**Searching among crystals that contain germanium for a prescribed minimum direct gap**

This search targets a minimum direct gap of 4.4 eV, within 0.1 eV, among 16 crystals that contain germanium. Each candidate is calculated separately with PBEsol in CP2K 2026.2. The structures used here were obtained from an earlier relaxation with r2SCAN.

Known values of mean atomic mass for the candidates are as follows.

| candidate | structure | mean atomic mass (u) |
|---|---|---|
| GePb4Te5 | R-3m | 153.94 |
| SiGe3O8 | C2/m | 31.16 |
| SiGeO4 | P-6m2 | 27.45 |
| WGeO5 | Pm | 48.07 |
| SiGeO4 | P2_1/c | 27.45 |
| SiGe2SnO8 | Cmmm | 35.00 |
| GeSnO4 | I-4m2 | 42.56 |
| Si3Ge3N8 | C2 | 29.59 |
| Hf3GeO8 | Pmmm | 61.34 |
| Al2Ga2GeO8 | C2/m | 30.31 |
| ZnCdGe4O10 | Amm2 | 39.27 |
| Li4GeCO6 | C2 | 17.37 |
| Ge2SiN4 | P2_1/m | 32.77 |
| HfSi2GeO8 | Immm | 36.27 |
| Ti2NiPtGe2 | P-4m2 | 82.46 |
| Hf2SiGeO8 | Imm2 | 48.81 |

Prior data on crystals that contain germanium link a higher mean atomic mass with a smaller minimum direct gap in most cases. This relation directs the search.

First, GeSnO4 is calculated, yielding 1.9 eV.

The result falls short of the target. We turn to Li4GeCO6, whose mean atomic mass is lower at 17.37 u, and obtain 4.4 eV.

No further candidates need to be examined, since this crystal meets the tolerance.